At what biaxial strain in the (0001) plane does Ge3N4 (P6_3/m) attain a density of 4.88 g/cm³, to within 0.01 g/cm³? Calculations with PBE in VASP 6.6.1 are used to answer this. Within this study, a crystal can be evaluated at 0, +1, +2 and +3 % only.

Starting at 0 %, one obtains 5.12 g/cm³. So far the value is too high. It is known that stretching a crystal usually lowers its density. The search therefore moves to +2 %, and the result is 4.96 g/cm³.

Drawing a straight line through the two most recent points, one expects the target at roughly +3.0 %. The run at +3 %, the nearest available setting, gives 4.88 g/cm³. With this result inside the tolerance, the search is complete after three runs.

All runs of this study are tabulated below in the order of their execution.

```
strain (%)  density (g/cm³)
0                      5.12
2                      4.96
3                      4.88
```